Among 8 crystals of four elements, one with a band gap of 0.85 eV is sought. The tolerance is 0.10 eV. Candidates are calculated one after the other with PBE in FLEUR. The structures used here come from an earlier relaxation with PBEsol.

The table below gives the known mean atomic mass of each candidate.

\begin{tabular}{lrr}
\hline
candidate & structure & mean atomic mass (u) \\
\hline
Ba2ZrTiO6 & Fm-3m & 51 \\
ZrSi4GeN8 & F-43m & 28 \\
MgHf4Al6Au & C2/m & 91 \\
GdZnPO & R-3m & 67 \\
MnCoNiPt & Pmmm & 92 \\
K2CuPCl6 & Fm-3m & 39 \\
HfTiNb2O8 & Cmm2 & 45 \\
Ta3Nb3CN5 & Cm & 75 \\
\hline
\end{tabular}

Earlier results for crystals of four elements show a trend. Those with a higher mean atomic mass mostly have a smaller band gap. This guides the choice. The rule applies only to crystals of four elements.

The opening candidate is MnCoNiPt, with a result of 0.00 eV.

The value falls short. A lower mean atomic mass should help. Ta3Nb3CN5 has 75 u and gives 0.00 eV.

Too low. The next pick is Ba2ZrTiO6, whose mean atomic mass is lower, at 51 u. The result is 2.41 eV.

A linear estimate from the last two results points to a mean atomic mass near 67 u. The closest candidate left is GdZnPO, with 67 u. Its result is 0.54 eV.

No crystal was found. By the guiding rule, the mean atomic mass should lie between 51 u and 67 u. None of the remaining candidates has a mean atomic mass in that window. The nearest value was 0.54 eV, for GdZnPO. The target was 0.85 eV.